The aim is to find the biaxial strain in the (001) plane that brings the in-plane stress of Mg4Te3S (Cm) to 0.44 GPa, to within 0.08 GPa. Calculations use PET-OMAD-S in UPET 0.3.1. Runs can only be done at -1.5, -0.75, +0.75 and +1.5 %.

At −0.75 %, the first result is −0.38 GPa.
It is known that more stretching needs more tensile stress. As the current value is too low, the search moves to +0.75 % and obtains 0.40 GPa.
Since this falls within the tolerance, no further run is needed.